# A target formation energy among crystals that contain titanium

We search 13 crystals that contain titanium for a formation energy of -2.0531 eV/atom, within 0.1000 eV/atom, calculating one candidate after another with LDA as implemented in SIESTA.

Each candidate's mean nearest-neighbour distance has been calculated before, and the values are gathered here.

| candidate | structure | mean nearest-neighbour distance (Å) |
|---|---|---|
| Ti3IrSi4 | Pm | 2.4565 |
| Hf3Ti3Al2Ni | Amm2 | 2.6281 |
| MgTiO3 | P4mm | 1.8746 |
| ZrTiO4 | P2_1 | 1.9812 |
| Hf2Ti2VN5 | R3m | 2.1282 |
| Ti4Al2BiSb | Pmmm | 2.8022 |
| TiSi2O6 | C222 | 1.6344 |
| Ti4VCN4 | R3m | 2.0790 |
| Ti3AgSe6 | P-3m1 | 2.5636 |
| TiTaSe2S2 | C2/m | 2.4586 |
| TiNbB2 | P4/mmm | 2.2506 |
| Ti2NbMoS8 | P-6m2 | 2.4140 |
| HfTi2W3N6 | P3m1 | 2.1497 |

The choice is guided by earlier results for crystals that contain titanium: those whose mean nearest-neighbour distance is larger mostly have a formation energy that is higher. We begin with HfTi2W3N6, whose formation energy comes out as -1.4957 eV/atom. That is too high, so we turn to a crystal with a smaller mean nearest-neighbour distance: Ti4VCN4, whose mean nearest-neighbour distance is 2.0790 Å. It gives -2.0240 eV/atom. This crystal fits the target of -2.0531 eV/atom, which ends the search.